Looking through crystals that contain selenium to match a required longitudinal speed of sound

The question was which of 9 crystals that contain selenium would reach a longitudinal speed of sound of 2.95 km/s, to within 0.07 km/s. To answer it, the longitudinal speed of sound was calculated for one candidate after another with r2SCAN+D3(BJ), using GPAW. The following table gives the volume per atom of the candidates, which had been calculated earlier.

```
candidate,structure,volume per atom (Å³)
HgCdSe2,P-4m2,28.824
CdSe,zinc blende,28.277
Rb2Se,antifluorite,42.423
Zn4TeSe2S,Pm,22.725
ZnSe,rock salt,18.418
TiSe2,Pa-3,20.583
ZnSe,zinc blende,22.246
CdSe,NiAs type,22.791
LiPSe2,Cc,20.955
```

Since earlier results for crystals that contain selenium mostly paired a larger volume per atom with a lower longitudinal speed of sound, this was used to decide which candidate to try.

The first calculation was for CdSe (NiAs type), and the result was 3.69 km/s. To bring the value down, a candidate with a larger volume per atom was needed. The choice was HgCdSe2, at 28.824 Å³, and its result was 3.24 km/s. Because the result was too high, the search turned to a larger volume per atom. Rb2Se, with a volume per atom of 42.423 Å³, gave 2.77 km/s. After three runs, the search ended without a match. Based on the results so far and the rule that guided the search, the wanted crystal should have had a volume per atom between 28.824 Å³ and 42.423 Å³, but none of the untried candidates fell in that range. The closest result was that of Rb2Se, at 2.77 km/s.